The question addressed here is which biaxial strain in the (001) plane brings the volume per atom of SiGe5Sn4 (Imm2) to 27.737 Å³, to within 0.040 Å³, and it is answered by a series of GFN1-xTB calculations with tblite. Runs are available at -1.5, 0, +1.5 and +3 % and at no other setting.

The search opens with a run at 0 %, which gives 27.214 Å³. As the current result is too low and stretching a crystal usually gives it more volume, the search continues on the side this indicates, with +1.5 %. That run gives 27.493 Å³. Drawing a straight line through the two most recent results, we estimate that the target is reached near +2.8 %. We therefore run at +3 %, the closest available setting, and obtain 27.724 Å³. With this value inside the tolerance, the search is complete after three runs.